The search is among 9 crystals of four elements. The target is a minimum direct gap of 5.24 eV, within 0.10 eV. Calculations are made singly, with r2SCAN+SOC in VASP 6.6.1.

Values of mean nearest-neighbour distance from earlier calculations are available for all candidates. They are shown here.

| candidate | mean nearest-neighbour distance (Å) |
|---|---|
| Sc2AlInN4 (P4/mmm) | 2.11 |
| NaSeCN (R3m) | 1.69 |
| InB2PN2 (P3m1) | 1.67 |
| AlB2PN2 (P3m1) | 1.65 |
| NaCNO (R3m) | 1.50 |
| Sc2AlGaN4 (P4/mmm) | 2.14 |
| MgPb4Te3Se2 (I-4m2) | 2.95 |
| MgCd4Te3Se2 (I-4m2) | 2.73 |
| GaB2PN2 (P3m1) | 1.65 |

It has been found for crystals of four elements that, where the mean nearest-neighbour distance is larger, the minimum direct gap is mostly smaller. This guides the search. The search begins with Sc2AlInN4. It gives 1.27 eV. Too low a value is found. Next comes NaCNO, whose mean nearest-neighbour distance is smaller, at 1.50 Å. The result is 5.17 eV. The crystal sought has therefore been found.